**Selecting from crystals of three elements by maximum zone-centre phonon frequency without LO shift**

Among 13 crystals of three elements, we look for one with a maximum zone-centre phonon frequency without LO shift of 188.9 cm⁻¹, within 30.0 cm⁻¹. The maximum zone-centre phonon frequency without LO shift is calculated with CHGNet 0.3.0 in the chgnet package for one candidate after another.

For each candidate, the table lists the volume per atom from earlier calculations.

| candidate | structure | volume per atom (Å³) |
|---|---|---|
| ScBO3 | R-3c | 10.297 |
| MgSnO3 | cubic perovskite | 13.079 |
| Cr3NiO6 | R3 | 10.097 |
| SnPbO3 | Amm2 | 14.348 |
| Sr2SnO4 | I4/mmm | 15.358 |
| TaW2O8 | Cmmm | 12.176 |
| FeSbO4 | I4_1md | 11.523 |
| Ca2AuAs | Heusler | 24.290 |
| MnAlRu2 | Heusler | 13.362 |
| MgNiBi | half-Heusler | 20.499 |
| HfV3O8 | Pmm2 | 12.662 |
| ZrTiO4 | I-4m2 | 13.285 |
| ZrHfO2 | P321 | 13.094 |

To choose the next candidate, we use a trend seen in earlier results for crystals of three elements: where the volume per atom is larger, the maximum zone-centre phonon frequency without LO shift is mostly lower.

The search opens with ZrTiO4. Its maximum zone-centre phonon frequency without LO shift is 595.7 cm⁻¹.

Since we are above the target, we choose a crystal with a larger volume per atom. MgNiBi, at 20.499 Å³, gives 163.5 cm⁻¹.

The search is finished, since this crystal comes close enough to 188.9 cm⁻¹. It took two runs.